# A search by formation energy among crystals of the Cu3Au type

Question: which of 12 crystals of the Cu3Au type has a formation energy of 0.1202 eV/atom, within 0.0200 eV/atom? The formation energy is calculated with TPSS in VASP 6.6.1, one candidate at a time.

Below is the volume per atom for each candidate, taken from earlier calculations.

```
candidate	volume per atom (Å³)
AlIn3	23.8
ZnCd3	19.8
TiAl3	15.5
NbRu3	14.6
Ni3Pt	11.9
Ag3Pb	19.7
TiNi3	11.4
AgPb3	27.2
NiMo3	14.3
TiPt3	15.1
VRh3	13.5
NbMo3	16.5
```

In crystals of the Cu3Au type, the formation energy is mostly higher where the volume per atom is larger. Earlier results show this, and we use it to choose. The first candidate is NbRu3. Its formation energy comes out at -0.1027 eV/atom. Too low. Next comes a crystal with a larger volume per atom, Ag3Pb (19.7 Å³). Result: 0.0852 eV/atom. Linear estimate from the last two results: a volume per atom of about 20.6 Å³. The nearest remaining candidate is ZnCd3 (19.8 Å³). Result: 0.0650 eV/atom. For ZnCd3 the value went the wrong way. The rule of thumb failed here. The volume per atom is not the only factor. The search continues. Since the result is too low, the next candidate has a larger volume per atom. This is AlIn3, with 23.8 Å³. Its result: 0.1264 eV/atom. This crystal matches the target 0.1202 eV/atom. The search stops after four runs.